PET-MAD-S 1.6 calculations in UPET are used to identify, among 13 crystals of space group Pm-3n, a crystal whose mean nearest-neighbour distance equals 2.4492 Å within 0.0100 Å. One candidate is calculated at a time. Known values of the mean atomic mass are given for all candidates in the following table.

```
candidate  mean atomic mass (u)
Nb3Sb                    100.12
MgO                       20.15
Zr3Au                    117.66
Nb3Ga                     87.11
Nb3Ir                    117.73
Nb3Al                     76.43
Nb3Ge                     87.84
V3Sb                      68.65
Nb3Pb                    121.48
V                         50.94
Ta3Sb                    166.15
LaPd3Se4                  96.76
Nb3Rh                     95.41
```

In previous results for crystals of space group Pm-3n, the mean atomic mass and the mean nearest-neighbour distance tend to rise together, so a higher mean atomic mass is taken to indicate a larger mean nearest-neighbour distance when candidates are selected.

For Nb3Ge, chosen as the starting candidate, the mean nearest-neighbour distance is found to be 2.6581 Å. As the result is too high, V is calculated next, its mean atomic mass of 50.94 u being lower. It yields 2.4546 Å. This result is within the tolerance, so this crystal was identified as the one sought.